# Finding the biaxial strain in the (100) plane at which CdSiAs2 (I-42d) reaches a target maximum zone-centre phonon frequency without LO shift

This section asks which biaxial strain in the (100) plane gives CdSiAs2 (I-42d) a maximum zone-centre phonon frequency without LO shift of 390 cm⁻¹, within 1 cm⁻¹, and answers it with HSE06 calculations in the unnamed code. Calculations can be done at -1, 0, +1 and +2 % and at no other setting.

Starting at −1 %, the result is 401 cm⁻¹. A value that is too high at the outermost setting leaves a single direction open. The search therefore continues with 0 % and obtains 395 cm⁻¹. A straight line through the last two runs reaches the target at about +0.8 %. The nearest setting available is +1 %, which gives 390 cm⁻¹. The result lies close enough to 390 cm⁻¹, so the search stops after three runs.

The following table gives each of these runs in order of execution.

| strain (%) | max. phonon at Γ, no LO shift (cm⁻¹) |
|---|---|
| −1 | 401 |
| 0 | 395 |
| 1 | 390 |